Crystals that contain cobalt screened by maximum atomic spin moment

The question is which of 8 crystals that contain cobalt reaches a maximum atomic spin moment of 2.08 μB to within 0.02 μB. Candidates are calculated one after another with HISS in the unnamed code. Geometries were taken from a prior relaxation with PBEsol. The table below lists the density of states near the Fermi level of each candidate, taken from earlier calculations.

\begin{tabular}{lrr}
\hline
candidate & structure & DOS within 0.2 eV of the Fermi level (states/eV per atom) \\
\hline
Co3Mo & P6\_3/mmc & 0.36 \\
MnCoGe & P6\_3/mmc & 0.21 \\
Sc2AlCo & P4/mmm & 0.33 \\
CoCu8 & I4/mmm & 0.23 \\
CoNi8 & I4/mmm & 0.20 \\
Sc2GaCo & P4/mmm & 0.30 \\
Co3As & Pm-3n & 0.18 \\
Sc2InCo & P4/mmm & 0.31 \\
\hline
\end{tabular}

Within crystals that contain cobalt, the density of states near the Fermi level and the maximum atomic spin moment have so far tended to move in opposite directions, those with a higher density of states near the Fermi level mostly having a smaller maximum atomic spin moment. This informs the selection.

First to be calculated is Sc2AlCo, with 1.72 μB. Below target. Next: Sc2GaCo, lower density of states near the Fermi level (0.30 states/eV per atom). Result: 1.74 μB. Too low. Moving to a lower density of states near the Fermi level, the search takes CoCu8, whose density of states near the Fermi level is 0.23 states/eV per atom, and obtains 1.94 μB. A straight line through the last two results puts the target at a density of states near the Fermi level of about 0.18 states/eV per atom. Of the remaining candidates, Co3As (0.18 states/eV per atom) comes nearest, and it gives 2.09 μB. The value 2.09 μB for Co3As satisfies the target of 2.08 μB, which ends the search after four runs.